**Worked example: the biaxial strain in the (001) plane at which ZrHfMo2C4 (C2/m) reaches a given density**

Here the biaxial strain in the (001) plane is varied until the density of ZrHfMo2C4 (C2/m) lies within 0.01 g/cm³ of 9.67 g/cm³. Every run uses PBEsol and the program VASP. It should be borne in mind that the computations are limited to -2.4, -1.6, -0.8 and 0 %.

We begin at 0 % and obtain 9.48 g/cm³. It is known that stretching a crystal usually lowers its density. With the present result too low, that points us towards -0.8 %, and the calculation there gives 9.57 g/cm³. A straight line through the last two runs reaches the target at about -1.69 %. The nearest available setting is -1.6 %, which gives 9.67 g/cm³. This meets the target of 9.67 g/cm³ within the tolerance, and the search ends after three runs.